## Finding a target transverse speed of sound within crystals of space group P4/mmm

Which of 10 crystals of space group P4/mmm has a transverse speed of sound of 3.26 km/s, within 0.10 km/s? I calculate the transverse speed of sound with PET-OMat-S in UPET, one candidate at a time.

Earlier calculations provide the mean nearest-neighbour distance for each candidate, as follows.

```
candidate   mean nearest-neighbour distance (Å)
MnFePt6                                  2.7559
Cs2SnPbCl6                               3.0611
K3VBi2O9                                 2.1957
FeRu                                     2.5774
NaAuCl2                                  2.7505
CdSnTeS                                  2.8864
Re3MoO12                                 1.8927
NbAlCo2                                  2.5247
Sc3GaN4                                  2.1907
FeCoNi2                                  2.4696
```

Earlier results for crystals of space group P4/mmm show that those with a larger mean nearest-neighbour distance mostly have a lower transverse speed of sound. I used this to choose among the candidates.

I start with NaAuCl2, whose transverse speed of sound comes out at 0.94 km/s. To bring the value up, I pick Sc3GaN4, with a smaller mean nearest-neighbour distance (2.1907 Å), and get 5.29 km/s. A straight line through the last two results puts the target at a mean nearest-neighbour distance of about 2.4519 Å. Of the remaining candidates, FeCoNi2 comes nearest (2.4696 Å), and it gives 3.24 km/s. It matches the target of 3.26 km/s, so the search ends with this crystal.